## Which of the crystals of two elements comes closest to a target bulk modulus

To find a crystal among 8 crystals of two elements with a bulk modulus of 90 GPa (within 2 GPa), I calculated candidates one at a time using PBE+D3(BJ) in CP2K.

Here is the volume per atom for each candidate, taken from earlier calculations:

```
candidate  structure  volume per atom (Å³)
SnS2           Fd-3m                23.522
BaCl2          P-62m                29.733
InTe       rock salt                29.879
BiSb             R3m                32.928
SnC        rock salt                14.058
CdSe       rock salt                22.773
AlAs       rock salt                18.019
Sb2Se3          R-3m                26.457
```

The choice is guided by a trend seen in earlier results for crystals of two elements: a larger volume per atom mostly goes with a lower bulk modulus. Starting with BiSb, the result is 41 GPa. Too low. Moving to a smaller volume per atom, the next candidate is CdSe at 22.773 Å³, giving 69 GPa. A straight line through the last two results puts the target at a volume per atom of about 15.157 Å³. Of those left, SnC comes nearest (14.058 Å³), and it gives 125 GPa. From a linear estimate, the target should be near a volume per atom of 19.505 Å³. Among the remaining crystals, AlAs (18.019 Å³) is closest and gives 89 GPa. This crystal matches 90 GPa within tolerance, which ends the search.